A target work function among films with (101) faces

Calculations with PBE in GPAW are made, candidate by candidate, to find which of 11 films with (101) faces reaches a work function of 3.96 eV within 0.04 eV.

Earlier calculations give the mean nearest-neighbour distance of every candidate, as listed in the following table.

```
candidate,crystal structure,film,mean nearest-neighbour distance (Å)
RhPb2(101),I4/mcm,6.7 Å,2.78
LaRu2Si2(101),I4/mmm,3.9 Å,2.47
Hf2Ga(101),I4/mcm,4.2 Å,2.80
AlIn(101),P4/mmm,7.7 Å,2.98
AlNiRu2(101),–,"8 Å, Al at the surface",2.55
SrNi2As2(101),I4/mmm,11.6 Å,2.49
PdSi(101),P4/nmm,11.3 Å,2.45
TlCu2Te2(101),I4/mmm,7.8 Å,2.68
Ga2NiSe4(101),I-42m,14.8 Å,2.38
LaMn2Si2(101),I4/mmm,11.3 Å,2.50
SrFe2BiAs(101),–,"8 Å, Bi at the surface",2.57
```

For films with (101) faces, earlier results indicate that the work function is mostly smaller where the mean nearest-neighbour distance is larger. Candidates are chosen accordingly.

1. A value of 3.90 eV is calculated for the first candidate, Hf2Ga(101).
2. With the result too low, RhPb2(101) is calculated next, as its mean nearest-neighbour distance of 2.78 Å is smaller. The value obtained is 3.95 eV.

This is the crystal that was looked for. The search is concluded after two runs.